We vary the biaxial strain in the (001) plane for KTaO3 (cubic perovskite). The goal is an in-plane stress of 9.38 GPa, within 1.00 GPa. The calculations use PET-OMAD-S+D3(BJ) in UPET 0.3.1. Settings in between cannot be run. The allowed settings are -2, -1, +1 and +2 %.

A first run at +1 % gives 4.73 GPa. The last result was too low. The next step follows from the fact that more stretching needs more tensile stress. We therefore try +2 %. The run gives 8.98 GPa. 8.98 GPa at +2 % is within the tolerance. The search is complete after two runs.